Question: at which biaxial strain in the (0001) plane does the density of La2MgIn9 (P-3m1) reach 6.76 g/cm³, within 0.02 g/cm³? We answer it with calculations using PET-OMat-S in UPET. The available settings are -3, -1.5, 0, +1.5 and +3 %. There are no runs at any other setting.

At 0 %, the result is 6.86 g/cm³. Current value: too high. The physics says that stretching a crystal usually lowers its density, so the next setting is +3 %, and it yields 6.64 g/cm³. A straight line through the last two runs reaches the target at about +1.4 %. The nearest available setting is +1.5 %, which gives 6.75 g/cm³. That is close enough to 6.76 g/cm³, within the tolerance, so the search ends after three runs.